A target minimum direct gap among crystals that contain aluminium

The question is which of 12 crystals that contain aluminium reaches a minimum direct gap of 0.7 eV, to within 0.1 eV. Each candidate is calculated separately with r2SCAN+SOC, using the unnamed plane-wave code. From earlier calculations, the formation energy of every candidate is already known:

```
candidate            formation energy (eV/atom)
Al3SbAsP (P3m1)                          −0.487
Al2GaSb2As (Cm)                          −0.344
ZnAlPSe (R3m)                            −0.788
Al2InSb2As (Cm)                          −0.334
GaAlAs2 (P3m1)                           −0.536
ScAl2BN4 (P3m1)                          −1.225
GaAlP2 (P3m1)                            −0.627
AlCu2BSe4 (I-4)                          −0.454
Al3AgAs2Se2 (P-4m2)                      −0.667
GaAlN2 (P4/mmm)                          −0.785
AlGa3Sb3P (Pmm2)                         −0.285
Al3Ga5N8 (P3m1)                          −1.014
```

To decide which candidate to try, we use what is known about crystals that contain aluminium. Earlier results show that those with a higher formation energy mostly have a smaller minimum direct gap.

1. First, AlCu2BSe4 is calculated. The result is a minimum direct gap of 1.8 eV.
2. Too high. Following the rule of thumb, we pick AlGa3Sb3P, with a higher formation energy of −0.285 eV/atom. The result is 0.3 eV.
3. Linear estimate: a formation energy of about −0.330 eV/atom. Nearest candidate left: Al2InSb2As, with −0.334 eV/atom. Result: 0.9 eV.

The search stops after three runs without a result. According to the results so far and the guiding rule, the formation energy of the wanted crystal should lie between −0.334 eV/atom and −0.285 eV/atom. No candidate left untried lies within this interval. The closest value came from Al2InSb2As: 0.9 eV.